The question is which of 8 crystals that contain carbon has an exciton binding energy of 0.594 eV, to within 0.090 eV. The exciton binding energy is calculated for one candidate at a time with HSE06+BSE in VASP. These runs used structures relaxed previously with r2SCAN. The energy of the first bright exciton of each candidate is known from earlier calculations:

| candidate | first bright exciton (eV) |
|---|---|
| SrMgC4 (Cmmm) | 3.427 |
| LiAlC2O6 (R-3) | 5.639 |
| CO2 (P4_12_12) | 8.252 |
| AgCSN (R3m) | 3.110 |
| CuBC4N4 (P-43m) | 3.493 |
| CsAlC2O6 (R-3) | 5.742 |
| RbAlC2O6 (R-3) | 5.893 |
| BaMgC4 (Cmmm) | 2.999 |

Among crystals that contain carbon, a higher energy of the first bright exciton has mostly gone with a larger exciton binding energy in earlier results. The search uses this as a guide.

The calculation for LiAlC2O6, the first candidate, gives 2.911 eV. Above target, hence a candidate with a lower energy of the first bright exciton: BaMgC4, with 2.999 eV, giving 0.620 eV. This is the crystal we were looking for, so the search stops here.